## Mean nearest-neighbour distance across crystals of space group Cmmm: search for a target value

Which of 15 crystals of space group Cmmm has a mean nearest-neighbour distance of 2.14 Å, within 0.04 Å? We calculate the mean nearest-neighbour distance for one candidate at a time with LAK in VASP. The table below lists the known mean atomic mass for every candidate.

```json
[
  {"candidate": "Hf3GeO8", "mean atomic mass (u)": 61},
  {"candidate": "TaCo2Mo", "mean atomic mass (u)": 99},
  {"candidate": "TiSi", "mean atomic mass (u)": 38},
  {"candidate": "TiAl3", "mean atomic mass (u)": 32},
  {"candidate": "Zr3NbN4", "mean atomic mass (u)": 53},
  {"candidate": "Al4Ni3Ag", "mean atomic mass (u)": 49},
  {"candidate": "Co2IrSn3", "mean atomic mass (u)": 111},
  {"candidate": "TaW", "mean atomic mass (u)": 182},
  {"candidate": "TiGeO4", "mean atomic mass (u)": 31},
  {"candidate": "ScTaO4", "mean atomic mass (u)": 48},
  {"candidate": "ZrSi", "mean atomic mass (u)": 60},
  {"candidate": "Ta4CN3", "mean atomic mass (u)": 97},
  {"candidate": "SiGeO4", "mean atomic mass (u)": 27},
  {"candidate": "ZrTi3C4", "mean atomic mass (u)": 35},
  {"candidate": "TiSiO4", "mean atomic mass (u)": 23}
]
```

For crystals of space group Cmmm, earlier results indicate that the mean atomic mass and the mean nearest-neighbour distance mostly rise together. The search therefore picks candidates by their mean atomic mass.

The search begins with SiGeO4. Its mean nearest-neighbour distance comes out at 1.81 Å. This is too low, so the next candidate has a higher mean atomic mass: Hf3GeO8, at 61 u. It gives 2.14 Å. The search therefore ends with this crystal as the one sought.